Setting the pressure of MoBi (zinc blende) by varying the volume per atom

The task is to find the volume per atom at which MoBi (zinc blende) has a pressure of −0.4 GPa, to within 0.4 GPa. Each run uses PBEsol in the unnamed code. Runs can only be done at 27.967, 29.478, 30.194, 30.682 and 31.284 Å³. Nothing in between is available.

A first run at 31.284 Å³ gives a value of −2.7 GPa. We know that a smaller volume means a higher pressure. With the value so far too low, the next setting to try is 30.194 Å³. It gives −0.3 GPa. That is close enough to the target of −0.4 GPa, so the search stops here after two runs. An exact value of −0.4 GPa would lie at about 30.239 Å³, by interpolation between runs.